For In4Sb3As (P-43m), the share of In replaced by Al giving a lattice parameter a of 6.343 Å within 0.020 Å is located by calculations with r2SCAN in the unnamed code. Runs can be performed at 0, 25, 50, 75 and 100 %, and at no other setting.

At 100 %, the first run yields 6.053 Å.

The first run used the extreme setting at one end of the available range, and its value was already too low. Only settings on one side of it could therefore raise the value, and the next run used 50 %, which gave 6.242 Å.

Linear estimation from the last two runs places the target near 23 %. The closest available setting, 25 %, gives 6.342 Å.

The deviation from the target is within the tolerance. The search therefore ends.

Table of all runs, listed in the order in which they were carried out:

```
share replaced (%)  a (Å)
100                 6.053
50                  6.242
25                  6.342
```